The aim here is to find the thickness of a film with (11-20) faces at which the density of states near the Fermi level of CoPt (WC type) reaches 1.44 states/eV per atom, within 0.01 states/eV per atom. This is done with calculations using PBEsol in GPAW. Calculations can only be carried out at the following settings: 5.4, 6.7, 8 and 9.4 Å.

The value at 9.4 Å, the first setting tried, is 1.27 states/eV per atom. Since the first result was too low and it came from the setting at the very end of the range, the search had to move in the only direction left. This led to 8 Å, which gave 1.33 states/eV per atom. This moved in the right direction, but not by enough. A run further on, at 5.4 Å, gives 1.44 states/eV per atom. This meets the target of 1.44 states/eV per atom within the tolerance, and the search ends.

The following table gathers every run from this section, listed in the order they were made.

```
thickness (Å)  DOS within 0.2 eV of the Fermi level (states/eV per atom)
9.4                                                                 1.27
8                                                                   1.33
5.4                                                                 1.44
```